Searching crystals of space group R-3 for a target Debye temperature

Search over 11 crystals of space group R-3. Target Debye temperature: 510 K within 20 K. Each candidate is a separate MACE-MPA-0 calculation in MACE 0.3.16. For each candidate, the volume per atom is already known from earlier calculations. The values are:

| candidate | volume per atom (Å³) |
|---|---|
| MgZrB2O6 | 10.302 |
| PdPt3Se8 | 20.021 |
| Al3InO6 | 9.789 |
| Li2TaAsO6 | 9.998 |
| Ba2LaRuO6 | 16.119 |
| FeNi3S8 | 14.170 |
| Sc3InO6 | 12.316 |
| V6Mo | 13.701 |
| La4AlGa3O12 | 11.890 |
| Al6WO12 | 9.340 |
| Ir3RuSe8 | 18.457 |

The search relies on earlier results for crystals of space group R-3. In these, the Debye temperature is mostly lower where the volume per atom is larger. The first candidate is PdPt3Se8. Its Debye temperature comes out as 220 K. That is too low. Next comes a crystal with a smaller volume per atom: V6Mo, at 13.701 Å³. It gives 328 K. Too low. So the next pick has a smaller volume per atom. Li2TaAsO6, with 9.998 Å³, gives 642 K. Drawing a straight line through the last two results gives a volume per atom of about 11.555 Å³. La4AlGa3O12, at 11.890 Å³, is the nearest candidate left. Its result is 512 K. This is the crystal that was looked for. The search ends here.